At which pressure does the volume per atom of GeSb2Te4 (I-4m2) come to 30.78 Å³, within 0.07 Å³? Calculations with PBE in GPAW 26.7.0 answer this. Runs are available only at the following settings: 0, 0.5, 1 and 2 GPa.

Run 1 at 0 GPa: 32.17 Å³. The current value is too high. Since pressure lowers the volume per atom, the next run uses 0.5 GPa. It gives 31.78 Å³.

The last two runs, joined by a straight line, give an estimate of about 1.78 GPa. The next run is at 2 GPa, the nearest setting available, and gives 30.74 Å³. The result meets the target of 30.78 Å³ within tolerance. The search ends after three runs.